AlGaO3 (C2/m): dependence of the mean nearest-neighbour distance on biaxial strain in the (001) plane

Calculations with PBEsol in VASP were used to find the biaxial strain in the (001) plane that brings the mean nearest-neighbour distance of AlGaO3 (C2/m) to 1.796 Å within 0.001 Å. The computed settings are restricted to -3, -2, -1 and 0 %.

The initial calculation at -1 % yields 1.805 Å.

The value obtained so far is too high, and stretching a crystal usually moves its atoms apart. The search therefore moved to -2 %, where the result is 1.801 Å.

Drawing a straight line through the last two points places the target at about -3.2 %. The run at -3 %, the nearest available setting, gives 1.797 Å.

The run at -3 % gives 1.797 Å, which meets the target of 1.796 Å. The search required three runs.